Aim: among 10 crystals of space group Imm2, find one with a minimum direct gap of 1.56 eV (tolerance 0.05 eV). Each candidate is calculated in turn with AM05, using SIESTA.

Earlier calculations already give the mean nearest-neighbour distance of every candidate. Listed below.

```
candidate   mean nearest-neighbour distance (Å)
Zn3Sn2O5                                 1.9962
AlIn2As3                                 2.5268
Cd3SeS2                                  2.5375
Li2GeSe3                                 2.4237
AlIn2Sb3                                 2.7286
AlIn2P3                                  2.4355
Ga2S3                                    2.2671
SiGe                                     2.4060
ZnCd4Se3S2                               2.4992
Ga2InP3                                  2.3973
```

Guide for the search: among crystals of space group Imm2, the mean nearest-neighbour distance and the minimum direct gap have mostly moved in opposite directions in earlier results, a larger mean nearest-neighbour distance going with a smaller minimum direct gap. Run 1: AlIn2P3, with a minimum direct gap of 1.44 eV. Going to a smaller mean nearest-neighbour distance because the value is too low: SiGe, mean nearest-neighbour distance 2.4060 Å, result 0.45 eV. The result for SiGe moved away from the target, against the rule of thumb, so mean nearest-neighbour distance is not all that counts. Carrying on. Going to a smaller mean nearest-neighbour distance because the value is too low: Zn3Sn2O5, mean nearest-neighbour distance 1.9962 Å, result 2.11 eV. Too high, so next a crystal with a larger mean nearest-neighbour distance: Ga2S3 (mean nearest-neighbour distance 2.2671 Å), which gives 1.55 eV. This crystal meets the target of 1.56 eV. Search ended after four runs.